### Formation energy across crystals that contain hafnium: searching for a target value

The question is which of 10 crystals that contain hafnium has a formation energy of −2.66 eV/atom, within 0.04 eV/atom. The formation energy is calculated with PBE in VASP, one candidate at a time.

The volume per atom of every candidate is available from previous calculations, listed below.

```
candidate               volume per atom (Å³)
Hf2CoP (P2_1/m)                         16.2
HfTaSi (Amm2)                           17.6
HfPtP2Cl2 (P2/m)                        21.1
ZrHf2Si4SnO16 (Immm)                    10.4
Hf3Ti6CoOs4 (P6_3/mmc)                  17.2
Hf7Fe3B2C6 (P6/mmm)                     11.4
HfSi2Ge3 (P3m1)                         24.1
Hf3MoC2N2 (P4mm)                        11.7
Hf2InFe2 (P4/mbm)                       17.4
HfTiWN3 (P3m1)                          10.5
```

What helps in picking candidates is that, for crystals that contain hafnium, earlier results mostly pair a larger volume per atom with a higher formation energy.

1. First up is HfPtP2Cl2, with a formation energy of −0.45 eV/atom.
2. That is too high, so the next candidate should have a smaller volume per atom: HfTiWN3, with 10.5 Å³. It gives −1.09 eV/atom.
3. We are above the target, so I chose ZrHf2Si4SnO16, which has a smaller volume per atom (10.4 Å³). The calculation gives −2.66 eV/atom.

So this crystal is the one, found after three runs.